At what biaxial strain in the (100) plane does the minimum direct gap of CdSiAs2 (I-42d) come to 1.126 eV, within 0.009 eV? Calculations with r2SCAN+rVV10 in VASP 6.6.1 answer this. Structures had previously been relaxed with HSE06. Results are available solely for -1, 0, +1 and +2 %.

Initially, at +1 %, the value is 1.006 eV. To learn which way raises the value, which is too low, a second run at +2 % follows, with 0.941 eV.

A linear estimate places the target at about -0.8 %. The run at the nearest setting, -1 %, yields 1.122 eV. The result matches the target of 1.126 eV within the tolerance, so the search ends after three runs.